Goal: among 10 films with (11-20) faces, one with a surface energy of 2.267 J/m², within 0.080 J/m². I run MACE-MPA-0 in MACE 0.3.16 on the candidates one after the other. Earlier calculations give the following mean nearest-neighbour distances for the candidates:

| candidate | crystal structure | film | mean nearest-neighbour distance (Å) |
|---|---|---|---|
| AlInSbAs(11-20) | R3m | 5.9 Å | 2.6614 |
| TaNbC(11-20) | P3m1 | 7.8 Å | 2.1297 |
| Ni2MoSi3(11-20) | R3m | 3.7 Å | 2.3331 |
| GaBP2(11-20) | R3m | 5.2 Å | 2.0291 |
| TaNbC2(11-20) | P-6m2 | 4.6 Å | 2.1408 |
| AlGaSbAs(11-20) | R3m | 4.1 Å | 2.4995 |
| MoSiC2(11-20) | P6_3mc | 7.8 Å | 1.8906 |
| CdO(11-20) | wurtzite | 7.3 Å | 2.1697 |
| ZnTe(11-20) | wurtzite | 10.9 Å | 2.6420 |
| Co2Ir(11-20) | CdI2 type | 6.6 Å | 2.4257 |

For films with (11-20) faces, earlier results suggest that when the mean nearest-neighbour distance is larger, the surface energy is mostly lower. That guides my next pick.

The first candidate is Ni2MoSi3(11-20), and its surface energy comes out as 1.544 J/m².

Too low. I moved to TaNbC2(11-20), whose mean nearest-neighbour distance is smaller (2.1408 Å), and got 2.306 J/m².

Good enough: this crystal meets the target, and it took two runs.